Our target is a lattice parameter c of 3.32 Å for Ge3N4 (P6_3/m), with a tolerance of 0.02 Å. The setting we vary is the share of Ge replaced by Sn, and each run uses PBEsol in the unnamed code. Runs are limited to 0, 33.3, 66.7, 83.3 and 100 %, and no other setting can be chosen.

A first run at 0 % yields 3.08 Å. Since the first run already sat at one end of the range and fell short, the search can only continue in one direction. The next run uses 33.3 % and returns 3.19 Å. A linear estimate based on the last two runs points to about 73 %. At 66.7 %, the closest setting available, we obtain 3.31 Å. This meets the target within the tolerance, and the search is complete after three runs.

The following table gives each run from the steps above, in the order in which they were made.

\begin{tabular}{lr}
\hline
share replaced (\%) & c (Å) \\
\hline
0 & 3.08 \\
33.3 & 3.19 \\
66.7 & 3.31 \\
\hline
\end{tabular}